Exercise: which of 10 crystals of four elements has a volume per atom of 18.8 Å³, within 0.8 Å³? The volume per atom is calculated with PBEsol in VASP, one candidate at a time. We start from the mean atomic mass, which is known for all candidates:

```json
[
  {"candidate": "TiNbMo2N4", "structure": "Pmmm", "mean atomic mass (u)": 48.59},
  {"candidate": "Ti2GaCuO6", "structure": "R3", "mean atomic mass (u)": 32.50},
  {"candidate": "NaLiTa2O6", "structure": "R32", "mean atomic mass (u)": 48.78},
  {"candidate": "Si3GeSn2Sb8", "structure": "Pm", "mean atomic mass (u)": 97.74},
  {"candidate": "ZnBeCd2Se4", "structure": "Pmm2", "mean atomic mass (u)": 76.89},
  {"candidate": "CdNi2SiO6", "structure": "P-3m1", "mean atomic mass (u)": 35.39},
  {"candidate": "Hg6TeSeS4", "structure": "P3m1", "mean atomic mass (u)": 128.20},
  {"candidate": "ZnCdHg2Te4", "structure": "Cm", "mean atomic mass (u)": 136.17},
  {"candidate": "GaIn2Sb2P", "structure": "Imm2", "mean atomic mass (u)": 95.64},
  {"candidate": "LiLaGeP2", "structure": "Pmmm", "mean atomic mass (u)": 56.09}
]
```

Among crystals of four elements, a higher mean atomic mass mostly goes with a larger volume per atom. This is known from earlier results, and it guides our choice.

Start with TiNbMo2N4. Its volume per atom is 9.9 Å³. The value is below the target. The next candidate should have a higher mean atomic mass. We take ZnBeCd2Se4, whose mean atomic mass is 76.89 u. The result is 23.6 Å³. By a linear estimate, the target needs a mean atomic mass of about 66.97 u. The nearest crystal left is LiLaGeP2, with 56.09 u. Its value is 18.8 Å³. The calculation for LiLaGeP2 gives 18.8 Å³, within the tolerance. The answer is LiLaGeP2, found after three runs.